Step by step: setting the volume per atom of Mg4SiSnO8 (F-43m) with the biaxial strain in the (001) plane

Here we search for the biaxial strain in the (001) plane that gives Mg4SiSnO8 (F-43m) a volume per atom of 10.531 Å³, to within 0.030 Å³. The calculations are done with PBE, using ABINIT. The settings available to us are limited to -1.5, 0, +1.5 and +3 %, so the search has to stay within these values.

The search starts at +1.5 %, where the result is 10.883 Å³.
Let us use what we know from physics. The current value is too high, and stretching a crystal usually gives it more volume. That points us toward 0 %, and the calculation gives 10.712 Å³.
A straight line through the last two runs reaches the target at about -1.6 %. The nearest setting available is -1.5 %, and it gives 10.549 Å³.
This is close enough to the target of 10.531 Å³, so the search ends after three runs.